The aim here is to find the pressure at which the density of InCuAg2 (P3m1) comes to 9.92 g/cm³, within 0.03 g/cm³. Each step is a PET-OMAD-S calculation run in UPET. Since calculations could be done at 0, 2, 4 and 6 GPa only, the question must be answered among these values.

A first calculation at 6 GPa yields 10.09 g/cm³. Because pressure raises the density and the current value is too high, the search moves to 2 GPa. The result there is 9.73 g/cm³. A linear estimate based on the last two results gives about 4.1 GPa. The closest setting available is 4 GPa, and there the result is 9.92 g/cm³. The result is therefore acceptable and no further runs are needed.